# A target shear modulus among crystals of space group I-42m

The aim is a shear modulus of 12 GPa (within 3 GPa) among 12 crystals of space group I-42m. PET-OMat-S calculations in UPET 0.3.1 treat one candidate at a time. For each candidate, the mean nearest-neighbour distance from earlier calculations is shown below.

```
candidate    mean nearest-neighbour distance (Å)
AlCo4Si3Ge4                               2.3686
Na2FeSnS4                                 2.4367
NaAlHg2S4                                 2.4134
Mg2AlCuS4                                 2.3322
LiGa2CuTe4                                2.6277
Al2GaBN4                                  1.7349
Mg2AlCuSe4                                2.4702
Al2Ga2PN3                                 2.0133
NaGa2CuTe4                                2.6796
VAu4O4                                    1.9931
Mg2AlCuTe4                                2.6834
K2Li2HfTiN4                               2.1761
```

For crystals of space group I-42m, earlier results show that a larger mean nearest-neighbour distance mostly goes with a lower shear modulus. This trend guides the choice of the next candidate. First in line is Al2Ga2PN3, with a shear modulus of 82 GPa. Next is Mg2AlCuSe4, whose mean nearest-neighbour distance of 2.4702 Å is larger. Its result is 22 GPa. A straight line through the last two results puts the target at a mean nearest-neighbour distance of about 2.5464 Å. Closest among those left is LiGa2CuTe4 (2.6277 Å), which gives 18 GPa. A larger mean nearest-neighbour distance is needed, and NaGa2CuTe4 (2.6796 Å) is calculated next, returning 11 GPa. Since this agrees with the target of 12 GPa, the search ends with this crystal.